For Si3Ge4Sn (R3m), which biaxial strain in the (0001) plane gives a mean nearest-neighbour distance of 2.4495 Å, within 0.0006 Å? We answer this with calculations in SevenNet, using SevenNet-l3i5. A run may be requested at -2.25, -1.5, -0.75 and 0 %, but not at any other setting.

At 0 %, the starting point, the result is 2.4513 Å. As things stand the result is too high. We know that stretching a crystal usually moves its atoms apart, and this points towards -1.5 %. That setting gives 2.4457 Å. A linear estimate from the last two runs puts the target at roughly -0.48 %. We therefore run at -0.75 %, the closest available setting, and obtain 2.4497 Å. This is within the tolerance of the target, and the search is complete.